### Finding the biaxial strain in the (001) plane that gives Al2Ga2InAs5 (I-4m2) a target mean nearest-neighbour distance

This brief looks for the biaxial strain in the (001) plane at which Al2Ga2InAs5 (I-4m2) has a mean nearest-neighbour distance of 2.500 Å, to within 0.002 Å. The calculations use PBE+D3(BJ) and are run with VASP 6.6.1. For reference, the available settings are 0, +1, +2 and +3 %, and no others.

A first run is made at +2 %. The result is 2.497 Å.
A value that is too low calls for a change of setting, and stretching a crystal usually moves its atoms apart. The next choice is +3 %, with a result of 2.505 Å.
No setting meets the target of 2.500 Å. The neighbouring settings +2 % and +3 % give results on either side of it, and both fall outside the tolerance. Of these, +2 % comes closest at 2.497 Å. Interpolating linearly, the target would be reached at about +2.4 %.